# Target effective electron mass: a search among crystals that contain antimony

Which of these 10 crystals that contain antimony has an effective electron mass of 0.139 mₑ, to within 0.010 mₑ? We find out by calculating candidates one after another with r2SCAN+rVV10 in VASP 6.6.1.

From earlier calculations, the candidates have the following values of minimum direct gap:

| candidate | minimum direct gap (eV) |
|---|---|
| Rb2Al2Sb2O7 (P-3m1) | 3.989 |
| Ge2Sb2Se5 (P-3m1) | 0.329 |
| Ge2BiSb3Te8 (Pm) | 0.345 |
| Ge2BiSbS5 (P3m1) | 0.682 |
| Sn3Sb6Te11Se (Cm) | 0.396 |
| AlB2SbN2 (Cm) | 1.435 |
| LiScRhSb (F-43m) | 1.350 |
| Al3Sb2As (P3m1) | 0.815 |
| AlIn2SbAs2 (Imm2) | 0.429 |
| SbAsTe2Se (R3m) | 0.540 |

The choice is guided by earlier results for crystals that contain antimony, where a larger minimum direct gap usually came with a larger effective electron mass.

First up is Rb2Al2Sb2O7, with an effective electron mass of 0.681 mₑ.

Above target, so on to Al3Sb2As, where the minimum direct gap is smaller (0.815 eV). It gives 0.137 mₑ.

This is the crystal we were looking for, so the search stops after two runs.